A lattice parameter a of 6.603 Å, to within 0.090 Å, is sought among 12 crystals with the zinc-blende structure. One candidate at a time is calculated with PET-OMat-S in UPET 0.3.1.

Known values of the mean atomic mass are given for all candidates in the following table.

| candidate | mean atomic mass (u) |
|---|---|
| CdTe | 120.00 |
| BiSb | 165.37 |
| WC | 97.93 |
| GaBi | 139.35 |
| GaAs | 72.32 |
| AgI | 117.39 |
| GaN | 41.87 |
| InBi | 161.90 |
| YS | 60.48 |
| GaP | 50.35 |
| GaSb | 95.74 |
| ZrAs | 83.07 |

Among crystals with the zinc-blende structure, those with a higher mean atomic mass have mostly been found to have a larger lattice parameter a as well. The choice is guided accordingly.

The first candidate is ZrAs, and its lattice parameter a comes out as 6.063 Å. Too low a value calls for a higher mean atomic mass, and AgI, with 117.39 u, is calculated next, yielding 6.628 Å. This crystal is accordingly taken as the one that was looked for, and no further crystals are examined.